The aim is to find the pressure that brings the minimum direct gap of AlIn2N3 (P-3m1) to 1.004 eV within 0.020 eV, using PBEsol calculations performed in FLEUR MaX-R8.1. Geometries were taken from a prior relaxation with PBE. The available runs are restricted to the settings 0, 2, 4 and 8 GPa.

The first run, at 8 GPa, gives 1.233 eV. Because the initial run was made at the extreme setting and its value was too high, the search could continue in one direction only. At 2 GPa the value is 1.008 eV. With this result the target of 1.004 eV is met within the tolerance, and the search ends.